### Looking through crystals of space group Imm2 for the right band gap

To find which of 16 crystals of space group Imm2 has a band gap within 0.20 eV of 4.17 eV, I calculated the candidates in turn with G0W0@PBE, using VASP 6.6.1. Before these calculations I had relaxed the crystal structures with PBEsol. The mean atomic mass is already known for every candidate, and I list it below.

```
candidate   mean atomic mass (u)
Mg2Hg3Se5                  104.5
KNO2                        21.3
NaNO2                       17.2
CsInP2S6                    50.2
Na2LiN3O6                   15.9
AlGaInAs3                   72.7
LiNO2                       13.2
Al3SbAsP                    51.4
Ga3Sb2P                     80.6
ScAl2InO6                   31.0
Al2GaAsP2                   43.4
Al2GaSb2As                  73.7
Si5Sn                       43.2
ScGaInN3                    45.3
Ga2InAsP2                   65.2
GaIn2P3                     65.4
```

From what we already know about crystals of space group Imm2, a smaller band gap usually comes with a higher mean atomic mass. That guided the next pick.

For Na2LiN3O6, my first calculation, I got 6.04 eV. Too high. Next I took Al2GaAsP2, whose mean atomic mass is higher (43.4 u), and got 2.09 eV. The last two points, on a straight line, suggest a mean atomic mass of about 28.9 u. Among those left, ScAl2InO6 is nearest with 31.0 u. It came out at 4.08 eV. That makes this the crystal I was after, matching 4.17 eV closely enough.